**Screening films with (110) faces that contain ruthenium by work function**

The aim is to find, among 8 films with (110) faces that contain ruthenium, one with a work function of 4.918 eV, within 0.010 eV. Candidates are calculated one by one with PBEsol in VASP. Earlier calculations give the mean nearest-neighbour distance of each candidate:

\begin{tabular}{lrrr}
\hline
candidate & crystal structure & film & mean nearest-neighbour distance (Å) \\
\hline
Rh4Ru(110) & – & 13 Å, Ru at the surface & 2.590 \\
ZnIrRuSn(110) & P4mm & 6.6 Å & 2.610 \\
Ti2AlRu(110) & P4/mmm & 8.8 Å & 2.595 \\
Al4CoPtRu2(110) & P4/mmm & 8.4 Å & 2.502 \\
NbAlRu2(110) & P4/mmm & 4.4 Å & 2.557 \\
Al2CuRu(110) & P4/mmm & 4.3 Å & 2.542 \\
HfRu(110) & CsCl type & 11.4 Å & 2.717 \\
NiIrRu2(110) & – & 8 Å, Ni at the surface & 2.508 \\
\hline
\end{tabular}

For films with (110) faces that contain ruthenium, earlier results link a larger mean nearest-neighbour distance to a smaller work function in most cases, which helps pick the next candidate. The search starts with Rh4Ru(110), which gives 4.630 eV. Below the target. Al4CoPtRu2(110) has a smaller mean nearest-neighbour distance, 2.502 Å, and gives 4.915 eV. This is the crystal that was looked for, so the search ends.